### Picking one of the crystals of space group Cm by its shear modulus

Using PET-OMat-S in UPET 0.3.1, we calculate the shear modulus of 11 crystals of space group Cm, one at a time, until we find one at 22.01 GPa within 4.00 GPa.

Here are the values of mean nearest-neighbour distance for the candidates, known from earlier calculations.

```json
[
  {"candidate": "Ta5NbC2N4", "mean nearest-neighbour distance (Å)": 2.1105},
  {"candidate": "Si9GeSn2", "mean nearest-neighbour distance (Å)": 2.4092},
  {"candidate": "Zr3Hf5S4", "mean nearest-neighbour distance (Å)": 2.6403},
  {"candidate": "GaB4P5", "mean nearest-neighbour distance (Å)": 2.0099},
  {"candidate": "Al3NiRu3", "mean nearest-neighbour distance (Å)": 2.5187},
  {"candidate": "Al3Sb2As", "mean nearest-neighbour distance (Å)": 2.5727},
  {"candidate": "Ge2PbTe2Se", "mean nearest-neighbour distance (Å)": 2.7747},
  {"candidate": "CsGeBr2Cl", "mean nearest-neighbour distance (Å)": 2.7746},
  {"candidate": "Ta3SbN4O4", "mean nearest-neighbour distance (Å)": 1.9537},
  {"candidate": "In6As5P", "mean nearest-neighbour distance (Å)": 2.6406},
  {"candidate": "VMoSiGe3", "mean nearest-neighbour distance (Å)": 2.6398}
]
```

Among crystals of space group Cm, a larger mean nearest-neighbour distance usually goes with a lower shear modulus, according to earlier results. This helps us decide which candidate to try next. The search opens with Zr3Hf5S4, whose calculated shear modulus is 61.12 GPa. That is too high, so next we take a crystal with a larger mean nearest-neighbour distance: CsGeBr2Cl, whose mean nearest-neighbour distance is 2.7746 Å. It gives 5.37 GPa. We are too low, which points to a crystal with a smaller mean nearest-neighbour distance. With 2.6406 Å, In6As5P fits, and it gives 26.98 GPa. At this point the search has run out of candidates. Based on what we have computed and on the rule we followed, a crystal with a mean nearest-neighbour distance between 2.6406 Å and 2.7746 Å is what we need, yet no untried candidate has one. Of everything computed in three runs, In6As5P came closest with 26.98 GPa.